This section describes a search among 9 films with (100) faces that contain oxygen for an electron affinity of 6.4 eV, within a tolerance of 0.2 eV. Each candidate was calculated in turn with optB88-vdW as implemented in SIESTA 5.4.2. The geometries entering these calculations come from a prior relaxation with PBEsol. From earlier calculations, the band gap of each candidate is known. We list these values here.

```
candidate       crystal structure    film  band gap (eV)
GeSnO4(100)               P-42_1m   6.9 Å          1.716
HfGeO4(100)                  Cmmm   6.5 Å          1.642
ZrO2(100)                  Pca2_1  10.5 Å          3.478
LaNbSi2O8(100)              I-4m2   6.9 Å          2.523
Hf2N2O(100)                  C2/m  17.8 Å          1.928
SrZrO3(100)                  Pnma   8.7 Å          3.555
Sr2ZrHfO6(100)               I4/m   8.6 Å          3.743
Ga2O3(100)                   C2/m  17.9 Å          2.160
BaZnSO(100)                  Cmcm   7.8 Å          2.268
```

In earlier results for films with (100) faces that contain oxygen, the band gap and the electron affinity mostly move in opposite directions, so that a larger band gap goes with a smaller electron affinity. We use this to pick candidates.

We started with ZrO2(100), which gives 3.8 eV. This is below the target, so we turned to BaZnSO(100), whose band gap of 2.268 eV is smaller. Its result is 2.0 eV. With BaZnSO(100), the result went the wrong way, which means the band gap is not all that counts. We nevertheless continue the search. Since the result is too low, we moved to a smaller band gap and calculated HfGeO4(100) (1.642 eV), obtaining 6.5 eV. With this result, the crystal is identified after three runs.